For Ga3InSe2S2 (P3m1), the strain along [11-20] under uniaxial stress is sought that brings the volume per atom to 24.10 Å³, within 0.02 Å³, using PBE+D3(BJ) calculations in GPAW. No setting other than -1, 0, +1 and +2 % can be run.

Run one, at 0 %: 24.23 Å³.

The current value is too high, and stretching a crystal usually gives it more volume. This points to -1 % as the next setting. It gives 24.10 Å³. The value falls within the tolerance, and no further runs are needed.